**Share of Pt replaced by Au and the shear modulus of Pt (fcc)**

Target: a shear modulus of 51 GPa for Pt (fcc), within 2 GPa. Variable: share of Pt replaced by Au. Method: EAM in LAMMPS. The set of possible settings is fixed. It consists of 0, 12.5, 50, 75 and 100 %.

First run: 0 %, giving 62 GPa. The first run used a setting at one end of the range. Its result was too high. Only settings on one side remain. The next run uses 12.5 % and gives 52 GPa. That meets the tolerance, and the search stops after two runs.